**Net spin moment per atom of Co9CuAg2 (Pm) as a function of share of Co replaced by Ir**

We determine, with PBE calculations in SIESTA, the share of Co replaced by Ir that brings the net spin moment per atom of Co9CuAg2 (Pm) to 0.308 μB within 0.040 μB. The structures used here had been relaxed with PBEsol in a previous step. Calculations are available only at 0, 11.1, 66.7 and 77.8 %.

The search begins at 0 %, with a result of 1.215 μB. The value from the first run, at the end of the range, is too high. The search therefore continues on the one remaining side with 11.1 %, which yields 1.120 μB. The change was in the right direction, though too small, so 66.7 % is tried next, with 0.438 μB. Drawing a straight line through the last two results gives about 77 % for the target. We use 77.8 %, the nearest available setting, and obtain 0.332 μB. The target value 0.308 μB is reached within the tolerance, which ends the search.